Finding the biaxial strain in the (0001) plane that gives AlGaO3 (R3c) a target minimum direct gap

For AlGaO3 (R3c), find the biaxial strain in the (0001) plane that gives a minimum direct gap of 5.246 eV, to within 0.030 eV. You compute each setting with HSE06@PBE in GPAW. The structures come from an earlier relaxation with PBE, not with the method used here. Only the settings -1.6, -0.8, 0, +0.8 and +1.6 % are available for runs.

The first run, at 0 %, gives 5.383 eV. Too high, and with only one point you cannot tell the direction. The next run, at -1.6 %, gives 5.609 eV. A straight line through the last two runs reaches the target at about +0.97 %. The nearest available setting is +0.8 %, which gives 5.229 eV. With this result the search is complete.